### Finding the biaxial strain in the (100) plane that gives NbInPb2O6 (Amm2) a set strain normal to the plane

Task: find the biaxial strain in the (100) plane at which the strain normal to the plane of NbInPb2O6 (Amm2) reaches 1.51 % within 0.20 %, using SevenNet-0 calculations in SevenNet. Runs are possible only at -2, -1, +1 and +2 %.

The run at +2 % comes out at -1.53 %. Because a crystal that is stretched in a plane usually gets thinner across it, a value that is too low calls for +1 %. Result: -0.78 %. Drawing a straight line through the last two results gives roughly -2.1 %. The closest setting, -2 %, yields 1.59 %. This matches 1.51 % within the tolerance. The search ends after three runs.